The question here is at which pressure the density of CaTiO3 (cubic perovskite) reaches 4.008 g/cm³, within 0.020 g/cm³. We'll answer it with rigid-ion Morse calculations in LAMMPS. The runs are limited to 0, 4, 8, 12 and 16 GPa, with nothing in between.

Starting at 0 GPa, we get 3.962 g/cm³. So far the result is too low. The physics helps here: pressure raises the density. Following that, we pick 8 GPa, which comes out at 4.128 g/cm³.

A straight line through the last two runs hits the target at about 2.2 GPa. The nearest setting we can use is 4 GPa, which gives 4.048 g/cm³. At this point there's nothing left to try: 0 GPa and 4 GPa are neighbours, 4.008 g/cm³ lies between their results, and both are outside the tolerance. The nearer one is 4 GPa, giving 4.048 g/cm³. A linear estimate places the target at about 2.1 GPa.

Here are all the runs from above, in the order we did them.

```
pressure (GPa)  density (g/cm³)
0                         3.962
8                         4.128
4                         4.048
```